The minimum direct gap of MgZn5Se6 (P3m1) depends on the biaxial strain in the (10-10) plane. Target: 1.27 eV, tolerance 0.01 eV. Each run is an LDA calculation in GPAW 26.7.0. We can run at -0.8, 0, +0.8 and +1.6 % and at no other setting.

Start at 0 %. Result: 1.36 eV. The value is above target. To find the direction, we run at +0.8 %. Result: 1.27 eV. This falls within the tolerance, and the search is done.